Screening films with (10-10) faces for a target ionisation energy

Using HSE06 in VASP 6.6.1, candidates from 11 films with (10-10) faces are calculated one after another until one has an ionisation energy of 6.3 eV, within 0.1 eV. All crystal structures had first been relaxed with PBE.

For each candidate, the band gap from earlier calculations is as follows.

```
candidate	crystal structure	film	band gap (eV)
CdSe(10-10)	–	8 Å, Se at the surface	2.19
PbS(10-10)	P6_3mc	10.7 Å	1.36
Hg2SeS(10-10)	P6_3mc	11.3 Å	0.92
InN(10-10)	wurtzite	6.2 Å	1.34
LaCl3(10-10)	P6_3/m	13.2 Å	5.74
ScAlN2(10-10)	R-3m	5.3 Å	1.66
GaSb(10-10)	wurtzite	15.2 Å	1.04
InAs(10-10)	wurtzite	7.5 Å	1.38
InSb(10-10)	wurtzite	16.2 Å	0.86
LaCuO2(10-10)	R-3m	6.7 Å	1.31
Sc2InN3(10-10)	P-3m1	11.3 Å	0.85
```

Earlier results show a pattern for films with (10-10) faces. Those with a larger band gap mostly also have a higher ionisation energy, which guides the next pick.

For Sc2InN3(10-10), the first candidate, the result is 4.1 eV.

The result falls short, so the search moves to a larger band gap: CdSe(10-10) (2.19 eV) yields 6.3 eV.

The match to 6.3 eV identifies this crystal as the one sought. Two runs were made in all.